For ZrSiO4 (I4_1/a), we search for the biaxial strain in the (001) plane that gives a strain normal to the plane of -0.91 % within 0.09 %. The runs use PBE in VASP. Calculations are available only at -1, -0.5, +0.5 and +1 %.

Run one uses -0.5 % and gives 0.48 %. The current result is too high. It is known that a crystal that is stretched in a plane usually gets thinner across it. The search therefore moves to +0.5 %, which gives -0.47 %.

Drawing a straight line through the last two results points to about +0.96 %. At the nearest setting, +1 %, the result is -0.92 %. It matches the target of -0.91 % within the tolerance. No further runs are needed.